## Searching crystals of four elements for a target density

Which of the 12 crystals of four elements has a density of 5.1 g/cm³, within 0.3 g/cm³? To answer this, candidates were calculated one after another with MACE-MPA-0 in MACE 0.3.16. Below, the candidates are listed together with their previously known mean atomic mass.

| candidate | structure | mean atomic mass (u) |
|---|---|---|
| Ba2ZrSi2O8 | P4bm | 42.31 |
| CdAu2Pt2Ge | P-6m2 | 161.52 |
| Na3Li2Ag3Se4 | Cm | 60.20 |
| AlGaB2N4 | Amm2 | 21.79 |
| MgZnHg2O4 | Pmmm | 69.36 |
| MgCdCuO3 | Cm | 41.38 |
| NbCr2WN2 | P4mm | 68.13 |
| ZrTi2Pb3S9 | P-3m1 | 73.14 |
| Ba2TiRuO6 | Fm-3m | 51.96 |
| Sr3Ti2PbO9 | P4/mmm | 47.32 |
| Fe2Ni6Pd3Pt | Pmm2 | 81.52 |
| TiAlCuIr | F-43m | 82.65 |

Earlier data for crystals of four elements suggest that the mean atomic mass and the density vary together: where the mean atomic mass is higher, the density is mostly higher as well. The choice of candidates followed this pattern.

We began with Ba2TiRuO6, for which the density was calculated to be 6.5 g/cm³.

Since the value was too high, MgCdCuO3 was calculated next, its mean atomic mass of 41.38 u being lower. The result was 5.1 g/cm³.

This crystal thus satisfies the target of 5.1 g/cm³ and concludes the search.